The question is at which biaxial strain in the (001) plane the band gap of MgF2 (rutile) reaches 6.98 eV, within 0.01 eV. We answer it with PW91 calculations in FLEUR. We used structures already relaxed with PBE and did not relax them again. Only -2, -1, 0, +1 and +2 % are possible settings for a run here.

The first run, at 0 %, gives 6.91 eV. That is too low. One run does not tell us which way to go, so we try -1 % next and get 6.98 eV. The result matches 6.98 eV within the tolerance, which ends the search after two runs.